We look for a band gap of 2.440 eV, within 0.070 eV, among 10 crystals that contain cadmium. Each candidate is calculated separately. The method is HSE06@PBE, the program GPAW. Before these calculations, all structures had been relaxed with r2SCAN.

The known values of the mean atomic mass are these:

\begin{tabular}{lrr}
\hline
candidate & structure & mean atomic mass (u) \\
\hline
Cd10Te8SeS & Pm & 112.80 \\
ZnCdSn4O10 & Amm2 & 50.79 \\
KCdHCO3 & P-6m2 & 30.36 \\
Cs2CdPbBr3Cl3 & Pmmm & 93.15 \\
Zn3CdHg2S6 & P1 & 75.17 \\
CdPb3Te2Se2 & P2\_1/m & 143.39 \\
CdZnS2 & P-4m2 & 60.48 \\
CdSnO3 & Pnma & 55.82 \\
Mg2CdWO6 & Imm2 & 44.09 \\
Mg2Zn5CdO8 & Pm & 38.49 \\
\hline
\end{tabular}

Earlier results for crystals that contain cadmium show a pattern. Those with a higher mean atomic mass mostly have a smaller band gap. We use this to choose the next candidate. Our first choice is Cd10Te8SeS. The calculated band gap is 0.983 eV. Too low. We need a lower mean atomic mass, so we take Mg2CdWO6 (44.09 u). It gives 3.437 eV. A linear estimate through the two most recent results gives a mean atomic mass of about 72.01 u. Of the candidates still available, Zn3CdHg2S6 lies nearest at 75.17 u, and its result is 1.930 eV. The straight line through the last two results reaches the target at a mean atomic mass of about 64.65 u, and CdZnS2 (60.48 u) is closest among those left. It gives 2.423 eV. With this crystal the search is complete.